## Screening films with (11-20) faces for a given surface energy

I went looking among 12 films with (11-20) faces for one with a surface energy of 1.08 J/m² (tolerance 0.08 J/m²), running SevenNet 0.13.0 with SevenNet-0 on one candidate after another. From earlier calculations, the mean nearest-neighbour distance of each candidate is already known:

```
candidate          crystal structure    film  mean nearest-neighbour distance (Å)
HfTaCN(11-20)                    R3m   9.5 Å                               2.1497
LaLuO3(11-20)                   P3m1   3.7 Å                               2.1449
GaInP2(11-20)                   R-3m   3.7 Å                               2.4449
AlGa2SbAs2(11-20)               P3m1   4.1 Å                               2.4768
LaCu2(11-20)                  P6/mmm   6.4 Å                               2.6391
TiSiC2(11-20)                 P6_3mc   6.4 Å                               1.8687
Ta2BP(11-20)                    R-3m  10.0 Å                               2.3069
VCrMo2N4(11-20)                P-3m1   4.2 Å                               1.9784
La2LuYO6(11-20)                 P3m1   5.6 Å                               2.1971
Al3Cu(11-20)                    R-3m   4.3 Å                               2.5637
Al2InSb2As(11-20)               P3m1   4.4 Å                               2.5854
Ga3InP4(11-20)                  P3m1   5.9 Å                               2.3728
```

Among films with (11-20) faces, a larger mean nearest-neighbour distance has mostly gone with a lower surface energy in earlier results. I let that steer which candidate to try. For GaInP2(11-20), my first calculation, I got 0.38 J/m². That was too low. I tried La2LuYO6(11-20) next, with a mean nearest-neighbour distance of 2.1971 Å, which is smaller, and found 1.09 J/m². So this one fits, and I did not need to look further.